Target: an effective hole mass of 0.263 mₑ ± 0.040 mₑ. Candidates: 12 crystals that contain lead. Method: r2SCAN, VASP, one candidate per run. The crystal structures had been relaxed beforehand with PBEsol. The minimum direct gap of each candidate is known from earlier calculations and is listed below.

| candidate | structure | minimum direct gap (eV) |
|---|---|---|
| ZrTiPb2O6 | Amm2 | 2.64 |
| PbTeO3 | P2_1/m | 2.56 |
| Pb3Te2S | I4/mmm | 0.45 |
| HfTiPb2O6 | P4mm | 3.33 |
| Ba3Ta2PbO9 | P-3m1 | 2.90 |
| ZrTiPb2O6 | P4/mmm | 1.99 |
| ZrTi2Pb3O9 | Cmmm | 2.49 |
| Sr2TiPbO6 | P4/mmm | 2.08 |
| CdPbSe2 | Pmn2_1 | 1.33 |
| ZrSnPb2O6 | Amm2 | 2.76 |
| SrHfTiPbO6 | Pmm2 | 3.37 |
| SnPbB2O6 | R-3 | 4.54 |

Earlier results for crystals that contain lead show that those with a larger minimum direct gap mostly have a larger effective hole mass. This guides the choice of candidates. The calculation of SnPbB2O6, as first candidate, yields 1.880 mₑ. Above target. Next: CdPbSe2, smaller minimum direct gap (1.33 eV). Result: 0.359 mₑ. Too high. Moving to a smaller minimum direct gap, the search takes Pb3Te2S, whose minimum direct gap is 0.45 eV, and obtains 0.131 mₑ. After three runs, the search was stopped. The selection rule, applied to the data collected, places the required minimum direct gap between 0.45 eV and 1.33 eV. No untried candidate lies within these bounds. Nearest result: CdPbSe2, with 0.359 mₑ.